**Finding the biaxial strain in the (0001) plane that gives AlN (wurtzite) the mean nearest-neighbour distance I want**

The question is at which biaxial strain in the (0001) plane the mean nearest-neighbour distance of AlN (wurtzite) reaches 1.905 Å, within 0.001 Å, and PET-MAD-S 1.6 calculations in UPET are used to find it. We can run the calculation at -0.75, 0, +0.75 and +1.5 % and at no other setting.

Starting at 0 %, the calculation yields 1.888 Å.

Because stretching a crystal usually moves its atoms apart, a result that is too low points toward +1.5 %. Running that setting gives 1.905 Å.

The result is within the tolerance, which ends the search after two runs.